The question is at which pressure the volume per atom of BiO2 (P4_2/mnm) reaches 15.36 Å³, within 0.04 Å³. I answered it with LAK calculations in VASP 6.6.1. Runs are limited to 0, 2, 4 and 8 GPa, and no other settings are available.

I started at 0 GPa and got 15.86 Å³. The value so far is too high. Since pressure lowers the volume per atom, the next setting to try is 2 GPa, which gave 15.61 Å³. A straight line through the last two runs hits the target at about 4.0 GPa. The nearest setting available is 4 GPa, which gives 15.38 Å³. That sits within the tolerance of the target, so no further runs are needed. Total: three runs.